**Finding the share of S replaced by Se that gives MgS (rock salt) a target lattice parameter a**

We determine the share of S replaced by Se at which MgS (rock salt) has a lattice parameter a of 5.2326 Å. The tolerance is 0.0100 Å. Calculations use PBE as implemented in the unnamed code. Calculations are available only at 0, 50, 75 and 100 %.

The first run, at 100 %, gives 5.5082 Å. Starting from the end of the range gives a value that exceeds the target. All remaining settings lie on one side. The next choice is 75 %, giving 5.4427 Å. The direction is correct and the distance is not yet sufficient. A run at 50 % returns 5.3745 Å. We are moving in the right direction. The step was too small, so we try 0 %. The result is 5.2298 Å. This agrees with the target within the tolerance, and the search ends. Interpolating the runs, we estimate that 1.0 % would give exactly 5.2326 Å.